At which pressure does the lattice parameter a of AlAgS2 (I-42d) reach 5.634 Å, within 0.003 Å? To answer this, calculations with OFR2 in VASP are run at several settings. Runs can be made at 0, 1, 2 and 3 GPa, but not at values in between or beyond these.

Starting at 3 GPa, we obtain 5.619 Å. The result up to this point is too low. It is known that pressure usually shortens the lattice parameters, so the setting has to be shifted accordingly, and with 1 GPa the calculation gives 5.654 Å. Drawing a straight line through the two latest results, we expect the target near 2.1 GPa. We therefore run at 2 GPa, the closest setting available, and obtain 5.636 Å. The result is close enough to the target value of 5.634 Å to fall within the tolerance, and the search is complete after three runs.